The question considered here is which of 11 point defects in crystals that contain caesium has a substitution energy of 4.77 eV, within 0.30 eV. The substitution energy is calculated for one candidate at a time with SevenNet-0 in SevenNet.

The distance to the site's neighbours of each candidate, known from earlier calculations, is listed in the table below.

| candidate | crystal structure | defect | mean distance to neighbours (Å) |
|---|---|---|---|
| Cs3AlF6 | Fm-3m | H-doped, cell of 40 atoms | 1.7635 |
| CsCl | rock salt | K-doped, cell of 32 atoms | 3.3068 |
| CsHSO4 | P2_1/c | P-doped, cell of 28 atoms | 2.0997 |
| Cs2PtBr6 | Fm-3m | V-doped, cell of 36 atoms | 2.4950 |
| Cs2NaInF6 | Fm-3m | Li-doped, cell of 40 atoms | 2.4417 |
| Cs3TaO8 | I-42m | Cl-doped, cell of 24 atoms | 2.5485 |
| Cs2ZnBr4 | Pnma | Cl-doped, cell of 28 atoms | 2.2768 |
| CsCdF3 | cubic perovskite | Ba-doped, cell of 40 atoms | 3.0028 |
| CsPH2O4 | P2_1/m | Ge-doped, cell of 32 atoms | 1.7703 |
| Cs2SnCl6 | Fm-3m | Ba-doped, cell of 36 atoms | 3.5430 |
| CsRbSnI6 | F-43m | Fe-doped, cell of 36 atoms | 2.6688 |

The choice follows a trend seen in earlier results for point defects in crystals that contain caesium, in which a larger distance to the site's neighbours mostly goes with a lower substitution energy. The search begins with Ge-doped CsPH2O4. Its substitution energy is calculated to be 3.78 eV. Being too low, this result points to a crystal with a smaller distance to the site's neighbours. The choice falls on H-doped Cs3AlF6 (1.7635 Å), which yields 4.87 eV. Its value lies within the tolerance, and this crystal is accordingly the one that was sought. The search required two runs.